Which of 11 crystals of space group F-43m that contain germanium has an elastic constant C44 of 65.49 GPa, within 5.00 GPa? We calculate the elastic constant C44 with PBEsol in GPAW 26.7.0, one candidate at a time.

The following table gives, for every candidate, the formation energy known from earlier calculations.

```json
[
  {"candidate": "NaTlGeF6", "formation energy (eV/atom)": -2.4551},
  {"candidate": "CsNaGeCl6", "formation energy (eV/atom)": -1.3371},
  {"candidate": "HfGeO4", "formation energy (eV/atom)": -2.3951},
  {"candidate": "CsNaGeBr6", "formation energy (eV/atom)": -1.1060},
  {"candidate": "Si7GeC8", "formation energy (eV/atom)": -0.1645},
  {"candidate": "CsNaGeF6", "formation energy (eV/atom)": -2.7177},
  {"candidate": "Fe2CoGe", "formation energy (eV/atom)": -0.1937},
  {"candidate": "Li2ZnGe", "formation energy (eV/atom)": -0.3326},
  {"candidate": "Li2AuGe", "formation energy (eV/atom)": -0.5117},
  {"candidate": "SiGeO4", "formation energy (eV/atom)": -2.1045},
  {"candidate": "CsNaGeH6", "formation energy (eV/atom)": 0.0155}
]
```

Among crystals of space group F-43m that contain germanium, a higher formation energy mostly goes with a higher elastic constant C44, as earlier results show. The search uses this relation to choose its candidates.

For Si7GeC8, our first candidate, the calculation yields 232.43 GPa.

We are above the target and move to CsNaGeF6, whose formation energy of -2.7177 eV/atom is lower. This gives 12.56 GPa.

The last two results, joined by a straight line, point to a formation energy of about -2.1031 eV/atom. Of the candidates left, SiGeO4 (-2.1045 eV/atom) comes closest, and its calculation returns 60.45 GPa.

The value lies below the target. We therefore choose CsNaGeCl6, with a higher formation energy of -1.3371 eV/atom, and obtain 6.22 GPa.

The result for CsNaGeCl6 moves away from the target, against the rule of thumb, so the formation energy is not all that counts. We continue the search. Since the result falls short of the target, the next candidate has a higher formation energy. We take Li2AuGe (-0.5117 eV/atom) and find 65.54 GPa.

Here the result agrees with the target of 65.49 GPa, which identifies this crystal as the one sought.